The question here is at which strain along a shortest lattice vector under uniaxial stress the ionisation energy of Sn2SeS3 (single layer) reaches 6.77 eV, within 0.02 eV. We answer it with r2SCAN calculations in VASP 6.6.1. Calculations are possible at 0, +1.5, +3 and +6 %, and at no other settings.

The first run, at 0 %, gives 6.53 eV. With the first run at the end of the range already too low, every remaining candidate lies on one side. The workflow picks +3 % and obtains 6.76 eV. The result falls within the tolerance, which completes the search.